We want to know at what strain along [001] under uniaxial stress the density of BaO2 (I4/mmm) comes to 5.86 g/cm³, give or take 0.01 g/cm³. To find out, we run PBEsol in GPAW 26.7.0. Runs can only be done at the following settings: -3, -2, -1 and 0 %.

Starting at -1 %, we obtain 5.79 g/cm³. We know that stretching a crystal usually lowers its density. With the current value too low, that points towards -2 %, and the run there gives 5.83 g/cm³. From the last two runs, a linear estimate puts the target at roughly -2.8 %. We run at -3 %, as close as we can get, and obtain 5.86 g/cm³. The result lies within the tolerance, which completes the search.

To keep track of what was done, the runs are summarised here in the order they were made.

| strain (%) | density (g/cm³) |
|---|---|
| -1 | 5.79 |
| -2 | 5.83 |
| -3 | 5.86 |